Calculations with PBEsol in VASP 6.6.1 are used to find the pressure at which the longitudinal speed of sound of MgO (rock salt) is 9.84 km/s, within 0.02 km/s. The set of settings at which runs are possible is limited to 0, 1.5, 3 and 4.5 GPa.

The search begins at 0 GPa, where the value is 9.61 km/s.

The search began at an extreme of the available settings. The value obtained there was too low, which leaves only settings on one side. Of these, 3 GPa is taken next and gives 9.85 km/s.

This value meets the target of 9.84 km/s within the tolerance, and no further run is needed.

If the runs are interpolated, exactly 9.84 km/s is reached at roughly 2.88 GPa.